Which of the crystals that contain indium reaches the wanted minimum direct gap

Target: a minimum direct gap of 0.88 eV ± 0.07 eV, among 13 crystals that contain indium. Each minimum direct gap is calculated individually with RPBE in Quantum ESPRESSO. Structures come from an earlier relaxation with PBEsol.

The candidates and their known mean atomic masses are listed here.

```
candidate    structure  mean atomic mass (u)
MgAlInO4           R3m                    33
AlIn4P5            R3m                    64
In2O3             Pbcn                    56
Y2ScInN4          C2/m                    49
In2BrN             R3m                    81
In2PBr          Pmn2_1                    85
YV2InO8            I-4                    36
InP        zinc blende                    73
GaInP2             R3m                    62
GaInN2             R3m                    53
AlIn2P3           P3m1                    58
In2AsP             R3m                    84
AlIn2N3           P3m1                    50
```

Earlier results for crystals that contain indium show that those with a higher mean atomic mass mostly have a smaller minimum direct gap. This guides the choice of the next candidate. The first candidate is Y2ScInN4, with a minimum direct gap of 1.49 eV. Since the value is too high, we choose GaInP2, whose mean atomic mass is higher at 62 u. The result is 0.84 eV. This is the crystal the search was looking for.